The task is to find the biaxial strain in the (001) plane at which the minimum direct gap of Cd2SeS (P-4m2) reaches 0.50 eV, within 0.01 eV. This is answered by calculations with PBEsol in CP2K. The settings for which runs can be made are limited to 0, +1.5, +3 and +4.5 %. Values between or beyond these cannot be calculated.

Starting at 0 %, the calculation gives 0.62 eV. The first run, at the extreme setting, gave a value that was too high, which leaves only one direction open. The run at +3 % comes next and yields 0.50 eV. The target is reached at +3 %, where the result is 0.50 eV. This required two runs.